We want the strain along [001] under uniaxial stress that brings the maximum zone-centre phonon frequency without LO shift of NiSe (P4_2/mmc) to 311.3 cm⁻¹. A deviation of up to 0.4 cm⁻¹ is accepted. The runs use r2SCAN, in the unnamed plane-wave code. Runs are only possible at -3, -1.5, 0, +1.5 and +3 %.

Run one, at 0 %, returns 313.2 cm⁻¹.

That is too high. One run cannot show which way to go, so we try a second setting, at +1.5 %. It gives 311.5 cm⁻¹. This is within the tolerance, so the search ends.